For Ga2O3 (R-3c), we vary the thickness of a film with (0001) faces and calculate the mean nearest-neighbour distance with PET-MAD-S 1.6+D3(BJ) in UPET until it meets 1.8858 Å, within 0.0010 Å. For this question, the workflow performs runs at 6.7, 9, 11.2 and 13.5 Å and at no intermediate setting.

The search begins at 6.7 Å, with a result of 1.8581 Å. Because the first run already sits at an extreme setting and its value is too low, the search can only move in one direction. The next run takes 11.2 Å and yields 1.8779 Å. We keep the direction and extend the step to 13.5 Å. The result is 1.8852 Å. The target of 1.8858 Å is met within the tolerance, so no further run is needed.

For reference, the following table lists the runs described above in chronological order.

```
thickness (Å)  mean nearest-neighbour distance (Å)
6.7                                         1.8581
11.2                                        1.8779
13.5                                        1.8852
```